### GaN (wurtzite): finding the biaxial strain in the (11-20) plane that gives a target density

To find the biaxial strain in the (11-20) plane at which GaN (wurtzite) has a density of 5.95 g/cm³, within 0.01 g/cm³, a series of rSCAN calculations was run in GPAW. Runs can be performed at 0, +1.2, +2.4 and +3.6 %, and at no settings in between.

Starting from +2.4 %, the first result is 5.76 g/cm³. At this point the result is too low. It is known that stretching a crystal usually lowers its density. This points the search toward 0 %, where the value is 5.95 g/cm³. The value is close enough to the target, and the search ends after two runs.